Searching films with (010) faces for a target ionisation energy

We are looking for a crystal among 13 films with (010) faces whose ionisation energy is 5.19 eV, give or take 0.08 eV. Each candidate is calculated separately with PBE in GPAW 26.7.0.

From earlier calculations we already know the band gap of every candidate. The values are collected here:

```
candidate          crystal structure             film  band gap (eV)
AlGa5As6(010)                     Cm           18.3 Å           0.83
Ga5Sb2As3(010)                    Cm            8.4 Å           0.88
Al3Ga2Sb3As2(010)                 Cm            4.3 Å           1.50
Cs2Rb2Se3S3(010)                  Cm            8.0 Å           1.25
Si3Ge(010)                    P2_1/m  5.8 Å, H-capped           2.08
SiGe2Sn3C6(010)                   Cm           10.2 Å           0.57
ZnBi(010)                       Pbca            4.1 Å           0.79
AlInO3(010)                       Cc           12.3 Å           2.09
BaGa2As2(010)                 P2_1/c           10.1 Å           0.58
Al4SbAsP2(010)                    Cm            8.1 Å           1.12
TaVO5(010)                    P2_1/m            9.4 Å           1.15
B2AsN(010)                        Cm            8.4 Å           0.85
Si3GeSn2(010)                     Cm  8.2 Å, H-capped           0.93
```

Within films with (010) faces, earlier results link the two properties. Crystals with a larger band gap mostly have a higher ionisation energy, and we pick the next candidate with this in mind.

We start with SiGe2Sn3C6(010), which gives 5.04 eV.

Too low. We pick BaGa2As2(010), whose band gap is larger at 0.58 eV, and obtain 4.02 eV.

The result for BaGa2As2(010) breaks the rule of thumb, a reminder that the band gap is not the only factor. The search continues. Since the result is too low, the next candidate should have a larger band gap. We take Cs2Rb2Se3S3(010) (1.25 eV) and get 4.33 eV.

We are below the target. The next crystal, Si3Ge(010), has a larger band gap (2.08 eV) and gives 5.16 eV.

Its value is close enough to 5.19 eV, which makes it the crystal we wanted. The search took four runs.